Search among elemental crystals for a target Young's modulus

Candidates: 9 elemental crystals. Target: a Young's modulus of 164 GPa, within 20 GPa. Method SCAN, code VASP 6.6.1, one candidate per run.

Candidates and their mean nearest-neighbour distance, from prior calculations:

```
candidate  structure  mean nearest-neighbour distance (Å)
Ni               fcc                                2.445
Cu               fcc                                2.516
Au               fcc                                2.891
Ru               fcc                                2.650
Ge             Pm-3m                                2.678
Si          P6_3/mmc                                2.346
Zr               fcc                                3.201
Al               fcc                                2.832
Ir               fcc                                2.678
```

Trend from earlier results, limited to elemental crystals: larger mean nearest-neighbour distance, mostly lower Young's modulus. Candidates are picked accordingly.

1. The search starts with Au, which gives 41 GPa.
2. Too low. The next choice is Ge, whose mean nearest-neighbour distance is smaller at 2.678 Å. It yields 77 GPa.
3. The value is below the target, so Cu comes next. Its mean nearest-neighbour distance, 2.516 Å, is smaller, and its result is 168 GPa.

It matches the target of 164 GPa. Search complete after three runs.